Searching crystals that contain indium for a target minimum direct gap

Among 10 crystals that contain indium, we look for a minimum direct gap of 2.611 eV, give or take 0.090 eV. The candidates are calculated one after another using revPBE in GPAW 26.7.0. The geometries used here come from an earlier relaxation with PBE. For every candidate, the mean atomic mass is already known and listed here.

\begin{tabular}{lrr}
\hline
candidate & structure & mean atomic mass (u) \\
\hline
Al2GaInN4 & P3m1 & 37 \\
NaInCl4 & R-3m & 47 \\
In2Si2O7 & C2/m & 36 \\
ZnIn2O4 & spinel & 51 \\
GaInCu2O4 & P-3m1 & 47 \\
InAlSb2 & P-4m2 & 96 \\
Ga3InAs3P & Pmm2 & 72 \\
AlInAsP & R3m & 62 \\
Sc2In3BN6 & Cm & 44 \\
AlGa2InO6 & R3 & 38 \\
\hline
\end{tabular}

In earlier results for crystals that contain indium, mean atomic mass and minimum direct gap mostly move in opposite directions: a higher mean atomic mass tends to mean a smaller minimum direct gap.

1. The search begins with ZnIn2O4, which gives 1.265 eV.
2. We need to go up, so we try a lower mean atomic mass: In2Si2O7 at 36 u, which gives 2.807 eV.
3. Linear estimate from the last two results: a mean atomic mass of about 38 u. The nearest remaining candidate is AlGa2InO6, with 38 u, and it gives 2.586 eV.

That lies close enough to 2.611 eV, so this is the crystal the search was meant to find.